Finding a crystal with the required maximum zone-centre phonon frequency without LO shift among crystals of space group C2/c

Problem: which of the 10 crystals of space group C2/c has a maximum zone-centre phonon frequency without LO shift of 641.5 cm⁻¹, to within 20.0 cm⁻¹? The maximum zone-centre phonon frequency without LO shift is calculated with PET-OMat-S in UPET, one candidate at a time.

We begin with the mean nearest-neighbour distance of each candidate, known from earlier calculations.

| candidate | mean nearest-neighbour distance (Å) |
|---|---|
| YGa2N3 | 2.108 |
| FeAs4 | 2.346 |
| YIn2N3 | 2.340 |
| HfSiGe | 2.683 |
| PdP2 | 2.271 |
| CdNiSi2O6 | 1.739 |
| AlCuW2O8 | 1.905 |
| Ba2MnO3 | 2.276 |
| NaLiSi2 | 2.512 |
| Sc2AlN3 | 2.139 |

For crystals of space group C2/c, earlier results show the maximum zone-centre phonon frequency without LO shift is mostly lower where the mean nearest-neighbour distance is larger. That points the way.

We begin with CdNiSi2O6, which gives 978.9 cm⁻¹.

Too high, so YGa2N3 is tried next, with its larger mean nearest-neighbour distance of 2.108 Å. Result: 630.8 cm⁻¹.

That is close enough to the target, so this crystal is the answer.